The task is to find the strain along [0001] under uniaxial stress at which the mean nearest-neighbour distance of WSi2 (P6_222) reaches 2.5819 Å, within 0.0020 Å. We answer this with r2SCAN calculations in VASP 6.6.1. The available settings are -1, 0, +1 and +2 %. Nothing in between can be computed.

Our starting point is 0 %, with a result of 2.5638 Å. We know that stretching a crystal usually moves its atoms apart. With the current value too low, that points towards +1 %, and the run there gives 2.5814 Å. That falls within the tolerance, so the search is finished.